Tuning the density of TiCu (P4/nmm) by biaxial strain in the (110) plane

This memo reports a search for the biaxial strain in the (110) plane at which TiCu (P4/nmm) has a density of 6.89 g/cm³, to within 0.02 g/cm³. All runs use PBEsol in GPAW 26.7.0. Only the following settings can be checked: -3.6, -2.4, -1.2 and 0 %.

A first calculation at 0 % returns 6.67 g/cm³.

Current result: too low. It is known that stretching a crystal usually lowers its density. That points to -2.4 %, which gives 6.88 g/cm³. Since this is within tolerance, the search ends after two runs.